### The effective electron mass of crystals of space group R3m and the search for a given value

The question was which of 13 crystals of space group R3m has an effective electron mass of 1.4 mₑ, within 0.1 mₑ. The effective electron mass had to be calculated with PBEsol in VASP 6.6.1 for one candidate at a time.

Earlier calculations provide the band gap for all of the candidates, which I list here.

| candidate | band gap (eV) |
|---|---|
| RbClO3 | 5.130 |
| YGa2InN4 | 0.925 |
| TaCu3Te3Se | 1.001 |
| Cd2Pb3Te2S3 | 0.472 |
| BaHfN2 | 1.694 |
| Mg2Cd2HgS5 | 0.872 |
| CsClO3 | 5.231 |
| Mg7Se3S4 | 2.619 |
| Rb4ZnAsP | 0.671 |
| AlGa6As5P2 | 0.752 |
| Ga3B2P5 | 0.412 |
| AgCNO | 1.698 |
| ZnCd4Te5 | 0.630 |

Earlier results for crystals of space group R3m show that those with a larger band gap mostly have a larger effective electron mass. I used this to guide the choice of candidates.

The search began with YGa2InN4, which gave 0.3 mₑ.

That is too low, so I took a crystal with a larger band gap next: RbClO3, with a band gap of 5.130 eV. It gave 1.2 mₑ.

This value is too low. A larger band gap was called for, so I chose CsClO3, at 5.231 eV, which gave 1.4 mₑ.

This is the crystal sought. The search took three runs in total.